**Screening single layers for a target electron affinity**

Which of 11 single layers has an electron affinity of 3.470 eV, within 0.100 eV, is determined by calculating the electron affinity of one candidate at a time with WC in Quantum ESPRESSO. Geometries were taken from a prior relaxation with PBE.

The candidates and their band gap, known from earlier calculations, are as follows.

<table>
<tr><th>candidate</th><th>band gap (eV)</th></tr>
<tr><td>PtTe2</td><td>0.7</td></tr>
<tr><td>As2Se3</td><td>1.7</td></tr>
<tr><td>As4SeS5</td><td>2.1</td></tr>
<tr><td>As2Se2S</td><td>1.9</td></tr>
<tr><td>CoCl2</td><td>0.1</td></tr>
<tr><td>Bi3SbTe3Se3</td><td>0.4</td></tr>
<tr><td>TiSn2S6</td><td>0.5</td></tr>
<tr><td>CrI2Cl</td><td>1.2</td></tr>
<tr><td>PbS</td><td>1.3</td></tr>
<tr><td>SbAsTe2Se</td><td>0.7</td></tr>
<tr><td>GeTe</td><td>0.8</td></tr>
</table>

For single layers, earlier results indicate that the electron affinity is mostly smaller where the band gap is larger. This trend is used to select the next candidate.

The first calculation, for PbS, gives 2.884 eV.

With the value too low, the next choice is GeTe, whose band gap of 0.8 eV is smaller. The calculation gives 3.483 eV.

The target of 3.470 eV is met by GeTe, which gives 3.483 eV.